# Search over pressure for a chosen mean nearest-neighbour distance of In2SbP (R3m)

This entry records a search over pressure for In2SbP (R3m). The target is a mean nearest-neighbour distance of 2.63 Å, within 0.01 Å, and each run is a PBE calculation in Quantum ESPRESSO. The available runs cover 0, 2, 4, 6 and 8 GPa and nothing in between.

My first calculation is at 0 GPa. It gives 2.66 Å.
With the value too high, I used what is known from physics: pressure usually brings the atoms closer together. That pointed me to 2 GPa, and the run gave 2.62 Å.
That is within the tolerance, so I ended the search here after two runs.